### Tuning the density of FeCoNiPd (Pmmm) through the biaxial strain in the (100) plane

At which biaxial strain in the (100) plane does the density of FeCoNiPd (Pmmm) come to 9.881 g/cm³, within 0.020 g/cm³? This is answered with calculations using PBEsol in VASP. At settings other than -3, -1.5, 0, +1.5 and +3 %, no runs could be done.

At -3 %, the first calculation gives 10.132 g/cm³. Up to this point the value was too high. It is known that stretching a crystal usually lowers its density, so the search moved to -1.5 % and obtained 9.999 g/cm³. A linear estimate from the last two runs puts the target at about -0.2 %, so the next run is at 0 %, the nearest setting available. It gives 9.876 g/cm³. This meets the target within the tolerance, which ended the search.